Tuning the volume per atom of TiAsCl (P3m1) through the biaxial strain in the (0001) plane

Using PBE+D3(BJ) in GPAW, we search for the biaxial strain in the (0001) plane at which the volume per atom of TiAsCl (P3m1) equals 21.280 Å³ to within 0.050 Å³. Here the choice is limited: a run can be performed at 0, +1, +2 and +3 %, and at no other setting.

Our first run is made at 0 % and returns 20.343 Å³.

We know that stretching a crystal usually gives it more volume. With the current value too low, this points us toward +1 %, and the run there gives 20.661 Å³.

A straight line through the last two runs reaches the target at about +2.9 %. The nearest available setting is +3 %, which gives 21.287 Å³.

The result therefore lies close enough to the target of 21.280 Å³, and we stop after three runs.